Which biaxial strain in the (001) plane puts the Poisson's ratio of ZnS (zinc blende) at 0.302, allowing 0.001 either way? Runs with PBEsol in Quantum ESPRESSO 7.5 provide the answer. The calculations could be run only at -1.2, 0, +1.2 and +2.4 %.

At 0 %, the first calculation yields 0.311. Too high, then. One point alone does not reveal the direction, so the next run is at +2.4 %. It returns 0.299. Between 0 % and +2.4 %, the value crosses the target. The next step is +1.2 %, within that interval. It returns 0.304. No setting hits the target. The results for +1.2 % and +2.4 %, two neighbouring settings, bracket 0.302. Both miss by more than the tolerance. The nearest is +1.2 %, which gives 0.304. Drawing a straight line between the two results puts the target at roughly +1.7 %.